MgTe (wurtzite): solving for the biaxial strain in the (10-10) plane at a wanted strain normal to the plane

Calculations with PBE in VASP were used to find the biaxial strain in the (10-10) plane at which the strain normal to the plane of MgTe (wurtzite) is 1.49 %, within 0.30 %. The setting can only take the values -3, -1.5, +1.5 and +3 %.

The initial calculation at +1.5 % gives -1.45 %. Current result: too low. A crystal that is stretched in a plane usually gets thinner across it, so the correction points one way, and -1.5 % is the next run. It gives 1.51 %. This meets the target within the tolerance. Total: two runs.